**Tuning the mean nearest-neighbour distance of BaTiO3 (R3m) by changing the biaxial strain in the (11-20) plane**

Using r2SCAN in the unnamed code, we will search for the biaxial strain in the (11-20) plane at which the mean nearest-neighbour distance of BaTiO3 (R3m) comes to 2.0547 Å, allowing a deviation of 0.0005 Å. For this question, the allowed settings are -1.6, -0.8, 0, +0.8 and +1.6 %. A run at any other setting is not possible.

The first calculation, at 0 %, gives 2.0520 Å. Too low so far. One run is not enough to tell the direction, so the next calculation is at +0.8 %, giving 2.0481 Å. A straight line through the last two runs reaches the target at about -0.55 %. The nearest available setting is -0.8 %, which gives 2.0528 Å. Next, we draw a straight line through the last two points. It meets the target near -1.45 %, so we run at -1.6 %, the closest setting, and get 2.0545 Å. That is within the tolerance of the target, so the search is finished.